To determine which of 9 crystals that contain sulfur has a mean nearest-neighbour distance of 2.21 Å (tolerance 0.01 Å), successive PBE+D3(BJ) calculations were performed in SIESTA, one candidate at a time. Below, the candidates are listed together with their previously known mean atomic mass.

```
candidate	structure	mean atomic mass (u)
Al4TeSe2S	P3m1	53
Zn4S3O	P3m1	47
AgGaS2	R3m	60
MgCdS10	C2/m	38
Cd6Te3Se2S	Cm	104
Na2S3	Cmc2_1	28
CdHgS2	P3m1	94
La2SO2	P-3m1	68
MgHgS10	C2/m	45
```

In previous work on crystals that contain sulfur, crystals with a higher mean atomic mass were found for the most part to have a larger mean nearest-neighbour distance. This observation informed the order in which candidates were examined. For the first candidate, MgCdS10, the calculation gave 2.19 Å. To raise the value, a candidate with a higher mean atomic mass was selected. MgHgS10, with 45 u, gave 2.19 Å. Since the value was too low, Al4TeSe2S was calculated next, its mean atomic mass of 53 u being higher. The result was 2.49 Å. Joining the last two results by a straight line gives a mean atomic mass of approximately 46 u for the target. The candidate nearest to this, Zn4S3O (47 u), returned 2.21 Å. This crystal thus satisfies the target of 2.21 Å and concludes the search.